The target is a mean nearest-neighbour distance of 2.709 Å, within 0.020 Å, among 11 crystals that contain copper. Each candidate's mean nearest-neighbour distance is calculated in turn with MS2 in GPAW.

Below is the mean atomic mass of each candidate, which is already known.

\begin{tabular}{lr}
\hline
candidate & mean atomic mass (u) \\
\hline
VCu3Te4 (P-43m) & 94.0 \\
CuI (wurtzite) & 95.2 \\
CuCl (wurtzite) & 49.5 \\
CuPt3 (Cu3Au type) & 162.2 \\
CuInS2 (P-4m2) & 60.6 \\
CuAgCl2 (R3m) & 60.6 \\
Cu2TeSe (P-6m2) & 83.4 \\
In2Cu (antifluorite) & 97.7 \\
CuPd (CsCl type) & 85.0 \\
NiCu5 (C2/m) & 62.7 \\
GaCuS2 (P6\_3/mmc) & 49.3 \\
\hline
\end{tabular}

Earlier results for crystals that contain copper point to a rule that holds for most of them: a higher mean atomic mass goes with a larger mean nearest-neighbour distance. The candidates were picked on that basis.

1. The search begins with NiCu5, whose mean nearest-neighbour distance is 2.495 Å.
2. Since the value is too low, the next choice is CuI, whose mean atomic mass is higher at 95.2 u. The result is 2.588 Å.
3. The result is below the target, so I took In2Cu, with a higher mean atomic mass of 97.7 u. It gives 2.698 Å.

This is the crystal I was looking for, so the search ends here.